**A search among crystals that contain lead for a given maximum atomic spin moment**

Which of 10 crystals that contain lead has a maximum atomic spin moment of 0.912 μB, within 0.100 μB? The maximum atomic spin moment is calculated for one candidate at a time, with PBEsol in Quantum ESPRESSO. Relaxation of the structures was done earlier, with PBE. The table below shows the density of states near the Fermi level for each candidate. The values come from earlier calculations.

```
candidate	structure	DOS within 0.2 eV of the Fermi level (states/eV per atom)
LaMnPb2	I4/mmm	0.78
ZrRuPb2O6	C2/m	0.30
SrMnPb2	I4/mmm	0.78
BaRu2PbO6	I-42m	0.48
FePb	P2_13	1.08
SrRu2PbO6	I-42m	0.53
ZrTi2PbO6	R32	0.50
ZrRuPb2O6	I4/m	0.30
LaIrPb2O6	R-3	0.53
YCoPb5	P4/mmm	0.63
```

For crystals that contain lead, earlier results link the density of states near the Fermi level and the maximum atomic spin moment. A higher density of states near the Fermi level mostly means a larger maximum atomic spin moment. The choice of candidates follows this rule.

We start with ZrTi2PbO6, which gives 0.497 μB. The result is below the target. The next choice is SrRu2PbO6, with a higher density of states near the Fermi level of 0.53 states/eV per atom. It gives 0.923 μB. The result is close enough to the target of 0.912 μB. This crystal is the answer, found after two runs.